**Finding the biaxial strain in the (001) plane that gives CdCu2SnTe2S2 (Fmm2) a chosen mean nearest-neighbour distance**

For CdCu2SnTe2S2 (Fmm2), the goal is a mean nearest-neighbour distance of 2.431 Å, with a tolerance of 0.001 Å. The setting to vary is the biaxial strain in the (001) plane, and each run is a PBEsol calculation in the unnamed code. The available runs cover 0, +1, +2 and +3 % and nothing in between.

The first run, at 0 %, gives 2.422 Å. So far the result is too low, and stretching a crystal usually moves its atoms apart. That points the search toward +2 %, where the value becomes 2.439 Å.

A straight line through the last two runs reaches the target at about +1.1 %. The nearest available setting is +1 %, which gives 2.431 Å. With the target reached within the tolerance, no further runs are needed. In total the search took three runs.